Using PET-MAD-S 1.6 in UPET 0.3.1, we look for the biaxial strain in the (0001) plane that gives Cd2TeSe (R-3m) an in-plane stress of 1.48 GPa, within 0.20 GPa. Only a discrete set of settings can be examined here, namely -2.4, -1.2, +1.2 and +2.4 %.

We begin at −1.2 % and obtain −1.17 GPa.

It helps here to recall that more stretching needs more tensile stress. The value obtained so far is too low, so the next run uses +2.4 %, on the side this indicates, and yields 2.11 GPa.

By a linear estimate from the two latest runs the target lies at about +1.7 %, so the next run is made at +1.2 %, the nearest setting available. It gives 1.09 GPa.

The available settings do not allow the target of 1.48 GPa to be met within the tolerance. The two neighbouring settings +1.2 % and +2.4 % bracket it, and +1.2 % comes nearer, with 1.09 GPa. A straight line between their results meets the target at about +1.7 %.

It is useful to see the whole sequence at once, and the table below gives each run in the order in which it was made.

\begin{tabular}{lr}
\hline
strain (\%) & in-plane stress (GPa) \\
\hline
-1.2 & -1.17 \\
2.4 & 2.11 \\
1.2 & 1.09 \\
\hline
\end{tabular}